HfW2CN2 (P3m1): pressure required for a target volume per atom

Search over the pressure for HfW2CN2 (P3m1), target volume per atom 10.506 Å³, tolerance 0.020 Å³. Method PBEsol, program VASP. Settings that can be run are limited to 0, 3, 6, 9 and 12 GPa.

At 9 GPa the first run gives 10.338 Å³.

Current value: too low. Since pressure lowers the volume per atom, the next setting is 3 GPa. Result: 10.512 Å³.

The target was 10.506 Å³, and this result is within tolerance. Done.

For exactly 10.506 Å³, interpolation gives about 3.21 GPa.